Using HSE06 in VASP, we calculate the band gap of 11 crystals that contain caesium one at a time until we find one that reaches 1.678 eV within 0.200 eV. Before these calculations were made, the crystal structures had been relaxed with a different method, PBEsol.

For each candidate the mean atomic mass is already known, as the following table shows.

```
candidate	structure	mean atomic mass (u)
CsRb7O4	R3m	66.27
Cs2LiScCl6	R-3m	53.04
CsRbSnF6	P3m1	50.12
Cs2NaScBr6	Fm-3m	81.32
CsPbI3	cubic perovskite	144.16
Cs2NaBiF6	Fm-3m	61.18
Cs2VPbBr6	Fm-3m	100.34
Cs2Ga2Br3Cl3	Fmm2	75.13
Cs2PtI6	Fm-3m	135.81
CsRbSr2I6	P4/mmm	115.50
Cs2InAgF6	Fm-3m	60.25
```

Since earlier results for crystals that contain caesium mostly pair a higher mean atomic mass with a smaller band gap, we can use the mean atomic mass to steer the search among these candidates.

The search opens with CsRbSr2I6, whose calculated band gap is 4.499 eV.

This is too high, so a crystal with a higher mean atomic mass is chosen next: CsPbI3, with a mean atomic mass of 144.16 u. It gives 1.873 eV.

That falls within the tolerance, so the search ends here with this crystal after two runs.